At which biaxial strain in the (001) plane does the minimum direct gap of Si3Ge4Sn (Pmm2) reach 0.29 eV, within 0.01 eV? This is answered here by calculations with PBE in GPAW 26.7.0. The runs were limited to -1, 0, +1 and +2 %, and any answer has to be chosen from among these settings.

The search starts at 0 %, and the value there is 0.34 eV. That lies too high. To learn which way the value moves, a second run is made at -1 %. It gives 0.37 eV. Drawing a straight line through the last two points gives about +1.7 % for the target. The nearest setting we can use is +2 %. It gives 0.24 eV. The last two results, joined by a straight line, reach the target at about +0.8 %. Taking the nearest available setting, +1 %, gives 0.29 eV. This is close enough to 0.29 eV to stop, after four runs in total.